At what pressure does the density of TiC (rock salt) reach 5.09 g/cm³, to within 0.01 g/cm³? We answer this with GFN1-xTB calculations in tblite. Since calculations could be done at 0, 3, 6 and 9 GPa only, the question must be answered among these values.

Starting at 0 GPa, we find 5.07 g/cm³. With the value too low, the relevant fact is that pressure raises the density. Accordingly the next run uses 6 GPa, giving 5.18 g/cm³. Between 0 GPa and 6 GPa the result must cross the target. At 3 GPa, within that interval, we obtain 5.13 g/cm³. No available setting meets the tolerance. The neighbouring settings 0 GPa and 3 GPa bracket 5.09 g/cm³, yet both miss it. 0 GPa comes closest, with 5.07 g/cm³, and linear interpolation puts the target at roughly 1.0 GPa.